## AlB4Sb5 (Imm2): formation energy as controlled by share of Sb replaced by As

The question addressed here is what share of Sb replaced by As gives AlB4Sb5 (Imm2) a formation energy of 0.26 eV/atom, to within 0.02 eV/atom. Each step is a calculation with PBE, carried out in VASP 6.6.1. The available settings are limited to 0, 40, 60, 80 and 100 %.

The search begins at 80 %, which yields 0.08 eV/atom.

The value is below the target. With only one point the direction is unclear, so 40 % is tried next, giving 0.25 eV/atom. This is within the tolerance of the target, so the search ends here.